Question: which of 14 carbon interstitials has a defect formation energy of 3.131 eV, within 0.100 eV? The defect formation energy is calculated for one candidate at a time, with PBE in the unnamed plane-wave code. Earlier calculations give the maximum shift of a host atom of each candidate:

```
candidate	crystal structure	defect	max. shift of a host atom (Å)
TiNbAl2Ru4	R-3m	C interstitial, cell of 33 atoms	0.4
Be12Pt	I4/mmm	C interstitial, cell of 53 atoms	0.5
Si4GeSnC4	Cm	C interstitial, cell of 31 atoms	0.4
C	diamond	C interstitial, cell of 33 atoms	0.6
TiNbMo2	C2/m	C interstitial, cell of 33 atoms	0.4
BaBiO3	C2/m	C interstitial, cell of 31 atoms	1.1
HfNbW2C3	R3m	C interstitial, cell of 29 atoms	0.1
Zr2Ni	I4/mcm	C interstitial, cell of 25 atoms	0.4
BaEuSi4	P-3m1	C interstitial, cell of 25 atoms	0.7
Ni3Pt	Cu3Au type	C interstitial, cell of 33 atoms	0.1
Zr3Mo3Bi2	R32	C interstitial, cell of 33 atoms	0.3
Ge	R-3	C interstitial, cell of 33 atoms	0.9
Ta3Ge	Pm-3n	C interstitial, cell of 33 atoms	0.5
Zr2Al	I4/mcm	C interstitial, cell of 25 atoms	0.3
```

Guide for the choice: in earlier results for carbon interstitials, maximum shift of a host atom and defect formation energy mostly rise together.

1. Starting with the C interstitial in HfNbW2C3, the defect formation energy comes out at -0.129 eV.
2. The result lies below the target. The next candidate therefore has a larger maximum shift of a host atom: the C interstitial in Si4GeSnC4, at 0.4 Å, which gives 2.956 eV.
3. The result is below target. Next comes the C interstitial in Be12Pt, whose maximum shift of a host atom is larger at 0.5 Å, and it gives 3.128 eV.

That matches. Search done after three runs.